# How to search crystals of space group Pm for a target minimum direct gap

The task is to pick, from 13 crystals of space group Pm, a crystal whose minimum direct gap is 1.38 eV, give or take 0.10 eV. Each candidate is calculated in turn with PBE, using GPAW. Before these calculations, the crystal structures had been relaxed with PBEsol. Before we start, it helps to look at the known mean atomic mass of each candidate, listed below.

| candidate | mean atomic mass (u) |
|---|---|
| Ge6Te2Se3S | 80 |
| MgZn2CdSe4 | 73 |
| MgZn2CdTe4 | 97 |
| Cd4TeSeS2 | 90 |
| ZrTi2Pb3O9 | 64 |
| Ta3VO10 | 54 |
| AlGa2BN4 | 29 |
| CdPbSe2O6 | 57 |
| ZrSi5N8 | 25 |
| ZnBe3SeO3 | 27 |
| LiScNbAlO6 | 27 |
| Ge2SeSO6 | 35 |
| Si3Ge3N8 | 30 |

Among crystals of space group Pm, a higher mean atomic mass mostly goes together with a smaller minimum direct gap, as earlier results show. This gives us a useful hint for choosing the next candidate.

To begin, we calculate Si3Ge3N8 and obtain a minimum direct gap of 3.42 eV.

To bring the value down, a crystal with a higher mean atomic mass is needed. MgZn2CdSe4, with a mean atomic mass of 73 u, gives 1.32 eV.

This matches the target of 1.38 eV, so this crystal is the one we were looking for. The search took two runs.